The aim is a density of 6.948 g/cm³ (tolerance 0.009 g/cm³) for Lu2YScO6 (R3), to be reached by adjusting the biaxial strain in the (11-20) plane. All runs are carried out with VASP at the PBEsol level. No settings other than -1, -0.5, 0, +0.5 and +1 % are available for runs.

The search is begun at +0.5 %, where 6.811 g/cm³ is found.

A value that is too low has been obtained up to this point. Given that stretching a crystal usually lowers its density, the next run is made at 0 %. The result is 6.857 g/cm³.

A straight line through the last two runs reaches the target at about -0.99 %. The nearest available setting, -1 %, gives 6.951 g/cm³.

The tolerance is met, and no further runs are needed. In all, three runs were made.

In the table below, each run is given in the order in which it was performed.

```
strain (%)  density (g/cm³)
0.5                   6.811
0                     6.857
-1                    6.951
```